## Control of the biaxial strain in the (001) plane to set the mean nearest-neighbour distance of ZrNbO4 (P-4m2)

At which biaxial strain in the (001) plane does ZrNbO4 (P-4m2) attain a mean nearest-neighbour distance of 2.0821 Å (tolerance 0.0020 Å)? This is addressed with PBEsol calculations performed in VASP. Calculations are available only at the following settings: -2.4, -1.2, 0, +1.2 and +2.4 %.

At 0 %, the initial calculation yields 2.0579 Å. The result so far is too low. Given that stretching a crystal usually moves its atoms apart, +2.4 % is chosen next and yields 2.0825 Å. This meets the target of 2.0821 Å within tolerance, and the search stops.